The target is a strain normal to the plane of 1.13 % for SiGeN2O (P2_1), within 0.10 %. The setting to vary is the biaxial strain in the (001) plane. Each run uses PBE in CP2K. We can run the calculation at -2.4, -1.2, +1.2 and +2.4 %, and at no other setting.

First run: at +1.2 %, the value is −0.57 %.

The value so far is too low. We know that a crystal that is stretched in a plane usually gets thinner across it. The next setting is therefore −1.2 %. It gives 0.65 %.

A straight line through the last two runs reaches the target at about −2.1 %. The nearest available setting is −2.4 %. It gives 1.06 %.

This is within the tolerance. The search ends.

Below is the complete list of runs, in the order in which they were done.

| strain (%) | normal strain (%) |
|---|---|
| 1.2 | −0.57 |
| −1.2 | 0.65 |
| −2.4 | 1.06 |